## Adjusting the volume per atom of Ge (diamond) by varying the strain along [001] under uniaxial stress

This section shows how the strain along [001] under uniaxial stress needed for a volume per atom of 22.85 Å³ in Ge (diamond) can be found by calculation. We accept a deviation of 0.02 Å³ and use Tersoff in LAMMPS 22 Jul 2025. The calculations can be carried out only at the following settings: -2, -1, 0, +1 and +2 %.

The first run, at 0 %, gives 22.63 Å³. The value so far is too low. We know that stretching a crystal usually gives it more volume, so the next setting to try is +1 %. It gives 22.75 Å³. A straight line through the last two results reaches the target at about +1.8 %. The nearest available setting is +2 %, which gives 22.86 Å³. This is within the tolerance of the target, so the search ends here after three runs.